Which of these 10 crystals of space group P31m has a volume per atom of 11.204 Å³, within 0.600 Å³? We calculate the volume per atom one candidate at a time with PBE in the unnamed plane-wave code. The table gives the known mean atomic mass of each candidate.

```
candidate   mean atomic mass (u)
ScAl2In3N6                  44.0
Ga6Sb3As2P                  80.4
AlGa5As6                    68.8
Al5InP3N3                   32.1
Ga6Sb3AsP2                  76.7
B6Sb2PN3                    31.8
TiCoGe                      59.8
Ga6PN5                      43.3
AlGa5N6                     38.3
AlGa5P6                     46.8
```

We lean on earlier results for crystals of space group P31m, in which a higher mean atomic mass mostly goes together with a larger volume per atom.

Starting with Al5InP3N3, we get a volume per atom of 16.011 Å³. The value is too high, so we went for B6Sb2PN3, which has a lower mean atomic mass of 31.8 u. It gives 10.935 Å³. This is the one we were looking for, found after two runs.